For 12 crystals of space group P4/mmm, the task is to find one whose transverse speed of sound equals 2.455 km/s within 0.080 km/s, by calculating the transverse speed of sound of single candidates in VASP 6.6.1 with PBE.

The volume per atom of each candidate is known from earlier calculations and is listed below.

```
candidate  volume per atom (Å³)
Ba2ZnHgO4                  19.3
Sr2TiPbO6                  14.0
Ti2CN                       9.9
KHf2BiO6                   14.0
NbCu                       15.1
LaGa2BiO6                  12.0
Li6BrClO2                  12.2
Zr2SnPbO6                  14.6
LaLuGa2O6                  11.5
Pb2TeSe                    32.9
KLaSn2O6                   13.9
ZrHfGe2                    20.3
```

Among crystals of space group P4/mmm, a larger volume per atom has mostly been found together with a lower transverse speed of sound in earlier results, and the search is guided accordingly. The search begins with Pb2TeSe, giving 1.792 km/s. As the last result is too low, ZrHfGe2, with a smaller volume per atom (20.3 Å³), was calculated next and gave 2.381 km/s. The result lies within the tolerance, and the crystal is taken as the one that was looked for.